# The strain along [001] under uniaxial stress at which Al5Sb2As2P (Cm) reaches a target uniaxial stress

We ask at which strain along [001] under uniaxial stress the uniaxial stress of Al5Sb2As2P (Cm) reaches 1.805 GPa, within 0.300 GPa. We answer this with PBE calculations in VASP 6.6.1. Calculations are available only at -2.4, -1.2, +1.2 and +2.4 %.

Our first run uses +1.2 % and returns 1.209 GPa.

The result to date is too low. The next step follows from the fact that more stretching needs more tensile stress. Setting +2.4 % gives 2.499 GPa.

Between +1.2 % and +2.4 %, two neighbouring settings, the result passes the target of 1.805 GPa. Both results lie outside the tolerance. With 1.209 GPa, +1.2 % is the closer of the two. The target would be reached at roughly +1.8 % on a straight line.